The aim here is to find, among 8 films with (010) faces that contain carbon, one with an ionisation energy of 4.96 eV to within 0.03 eV. Each candidate is calculated in turn using PBE in GPAW. The band gap of every candidate is already known from earlier calculations. The table below collects these values.

```json
[
  {"candidate": "Si5SnC2(010)", "crystal structure": "Cm", "film": "3.6 Å", "band gap (eV)": 0.890},
  {"candidate": "Si2SeC2O7(010)", "crystal structure": "–", "film": "8 Å, Se at the surface", "band gap (eV)": 2.319},
  {"candidate": "HfTi2Si3C6(010)", "crystal structure": "Cm", "film": "9.7 Å", "band gap (eV)": 0.667},
  {"candidate": "ZrSiC2(010)", "crystal structure": "Pmc2_1", "film": "6.2 Å", "band gap (eV)": 0.276},
  {"candidate": "Si3Ge3Sn2C2(010)", "crystal structure": "Cm", "film": "3.8 Å", "band gap (eV)": 0.800},
  {"candidate": "Si6GeC(010)", "crystal structure": "Cm", "film": "3.7 Å", "band gap (eV)": 0.691},
  {"candidate": "Si3Ge5C2(010)", "crystal structure": "Cm", "film": "7.3 Å", "band gap (eV)": 0.332},
  {"candidate": "Ge2Sn2C(010)", "crystal structure": "Cm", "film": "5.9 Å", "band gap (eV)": 0.395}
]
```

Looking at earlier results for films with (010) faces that contain carbon, a larger band gap usually comes with a higher ionisation energy. The search makes use of this. We begin with Ge2Sn2C(010), whose ionisation energy comes out as 4.33 eV. The value falls short, so we move to Si5SnC2(010), with a larger band gap of 0.890 eV, and obtain 5.02 eV. A linear estimate from the last two results points to a band gap near 0.847 eV. The nearest remaining candidate is Si3Ge3Sn2C2(010), at 0.800 eV, which yields 4.76 eV. Where does this leave the search? Judging by the results and the rule used to choose candidates, the wanted band gap lies between 0.800 eV and 0.890 eV. None of the remaining candidates sits in that window, so the search ends after three runs. The best we found was 5.02 eV for Si5SnC2(010).